Calculations with rSCAN in GPAW are carried out on 14 crystals that contain aluminium, one at a time, to find one with a band gap of 1.68 eV, within 0.10 eV. All calculations were performed on structures that had been relaxed beforehand with PBE.

For all candidates, the mean atomic mass is available in advance. The values are as follows.

| candidate | structure | mean atomic mass (u) |
|---|---|---|
| AlB2SbP2 | P3m1 | 38.7 |
| AlSb | wurtzite | 74.4 |
| Al3Ga2As2P3 | Cm | 46.3 |
| Al2GaBN4 | Pm | 23.8 |
| AlGaO3 | R-3 | 28.9 |
| Al2CuAgS4 | I-4 | 44.2 |
| AlGa2As3 | I-4m2 | 65.2 |
| InAlN2 | R-3m | 42.5 |
| LaYAl2O6 | I-42m | 37.8 |
| Al4As3P | Amm2 | 45.5 |
| Ga3AlAs4 | P3m1 | 67.0 |
| AlCu | WC type | 45.3 |
| Al8SbP7 | Cm | 34.7 |
| AlBN2 | R3m | 16.5 |

Previous calculations on crystals that contain aluminium show a tendency for the band gap to be smaller when the mean atomic mass is higher. This tendency informs the choice of the next candidate.

The first candidate is AlSb, whose band gap comes out as 1.30 eV.

Being below the target, this result points to a crystal with a lower mean atomic mass. Ga3AlAs4, whose mean atomic mass is 67.0 u, gives 0.85 eV.

The calculation for Ga3AlAs4 moves the result away from the target. Since this contradicts the rule of thumb, the mean atomic mass cannot be the only relevant factor. The search proceeds with the remaining candidates. Since the result falls short of the target, the next candidate should have a lower mean atomic mass. AlGa2As3, at 65.2 u, is selected and yields 1.12 eV.

As the result is too low, a candidate with a lower mean atomic mass is taken next. For Al3Ga2As2P3 (46.3 u), the calculation gives 1.68 eV.

This is the crystal that was sought, and the search concludes here.